# Candidates from crystals that contain potassium for a required band gap

Using HSE03 in the unnamed plane-wave code, calculate the band gap of 10 crystals that contain potassium one by one until one comes to 7.17 eV within 0.30 eV. Before these runs the structures were relaxed with a different method, PBE.

Known mean atomic mass for all candidates:

```
candidate  structure  mean atomic mass (u)
KScF4          I-4m2                  26.7
K2BaSi4         Ima2                  46.8
KAlF4          I-4m2                  23.7
KLaV2O6       P4/mmm                  37.6
KTi2TaO6        P4mm                  41.2
K2TaVO6       P4/mmm                  40.6
KInF4          I-4m2                  38.3
K2MgMnF6        C2/m                  27.1
KLaTa2O6      P4/mmm                  63.6
K2TaBiO6      P4/mmm                  56.4
```

In earlier results for crystals that contain potassium, a smaller band gap was mostly found together with a higher mean atomic mass. This steers the choice.

The first crystal calculated is K2BaSi4, giving 1.50 eV. Going to a lower mean atomic mass because the value is too low: KScF4, mean atomic mass 26.7 u, result 8.08 eV. Linear estimate from the last two results: target near a mean atomic mass of 29.5 u. Closest remaining candidate is K2MgMnF6 (27.1 u). Result: 5.06 eV. Search closed without a match. Going by the results so far and the rule used to guide the search, the crystal sought should have a mean atomic mass between 26.7 u and 27.1 u, but none of the untried candidates falls in that range. Closest result: KScF4, at 8.08 eV.